# VAlO3 (R-3): finding the right thickness of a film with (0001) faces for a target mean nearest-neighbour distance

This search looks for the thickness of a film with (0001) faces that brings the mean nearest-neighbour distance of VAlO3 (R-3) to 1.8176 Å (tolerance 0.0030 Å). Calculations use PBEsol in Quantum ESPRESSO 7.5. The available settings are limited to 4.5, 9.1, 13.6 and 18.2 Å, and the answer must be sought among these.

Starting point 13.6 Å, result 1.8718 Å.

That is too high, and one run doesn't show which way to go, so we tried 9.1 Å next. It gives 1.8664 Å.

Good direction, too small a step. Going further to 4.5 Å gives 1.8192 Å.

That matches 1.8176 Å within the tolerance. Search finished.